The task is to find, among 11 crystals of space group Amm2, a crystal whose density of states near the Fermi level is 0.186 states/eV per atom. A deviation of 0.020 states/eV per atom is allowed. The calculations use LDA in CP2K 2026.2, one crystal after another.

Start with what is known. Earlier calculations give the following mean nearest-neighbour distances for the candidates.

| candidate | mean nearest-neighbour distance (Å) |
|---|---|
| AlCuTe2 | 2.66 |
| Al2B2SbN3 | 1.65 |
| AlAgTe2 | 2.75 |
| Ca2CdSb | 3.05 |
| Mn5FeGe2 | 2.45 |
| Si2Ge3Sn2C | 2.23 |
| Zn2SeS | 2.43 |
| KYCu2O4 | 1.97 |
| Al2In2As3N | 2.24 |
| Zn3GaNi3Sb | 2.48 |
| Ca2AlSb | 2.95 |

For crystals of space group Amm2, earlier results link the two properties: a larger mean nearest-neighbour distance mostly comes with a higher density of states near the Fermi level. This tells us which candidate to try. The search begins with Ca2AlSb, which gives 0.698 states/eV per atom. This is too high. So we pick a crystal with a smaller mean nearest-neighbour distance: KYCu2O4, with 1.97 Å. It gives 0.159 states/eV per atom. This is too low. So we pick a crystal with a larger mean nearest-neighbour distance: Si2Ge3Sn2C, with 2.23 Å. It gives 0.123 states/eV per atom. The value for Si2Ge3Sn2C went away from the target. The mean nearest-neighbour distance is clearly not the only factor. The search continues. We are too low. A crystal with a larger mean nearest-neighbour distance should help. Zn2SeS has 2.43 Å and gives 0.176 states/eV per atom. This matches the target of 0.186 states/eV per atom, so this crystal is the answer.